The goal is a volume per atom of 16.8 Å³ for Ti6GaSb (P-6m2), within 0.1 Å³. We vary the pressure and calculate each setting with PET-OMat-S in UPET 0.3.1. Only 0, 2.5, 5, 7.5 and 10 GPa are available as settings for the runs.

Our first run uses 0 GPa and returns 17.1 Å³. The current value is too high. Physics tells us that pressure lowers the volume per atom. On that basis we pick 2.5 GPa next and get 16.8 Å³. That is within the tolerance, so no further runs are needed.